This section follows a search for the pressure at which the lattice parameter c of Zn3Cd2Te4Se (R3m) equals 53.280 Å within 0.030 Å, using PET-MAD-S 1.6+D3(BJ) in UPET 0.3.1. It is worth keeping in mind that the runs are limited to a fixed set of settings, namely 0, 0.5, 1, 1.5 and 2 GPa.

We start at 0 GPa and obtain 53.633 Å. As pressure usually shortens the lattice parameters, and the present value is too high, the search moves towards 0.5 GPa. With this setting we obtain 53.462 Å. Drawing a straight line through the last two results, we expect the target near 1.03 GPa. We run the closest available setting, 1 GPa, and obtain 53.299 Å. This is within the tolerance of the target, so the search ends here.